Question: at which biaxial strain in the (010) plane does the volume per atom of Mg2ZnO3 (Immm) reach 10.191 Å³, within 0.030 Å³? Calculations with revPBE in SIESTA answer it. Runs are possible only at -2, -1, 0, +1 and +2 %.

The first run, at 0 %, gives 10.078 Å³.

The current result is too low. It is known that stretching a crystal usually gives it more volume. This points to +1 %, which gives 10.204 Å³. This meets the target of 10.191 Å³ within the tolerance, and the search stops.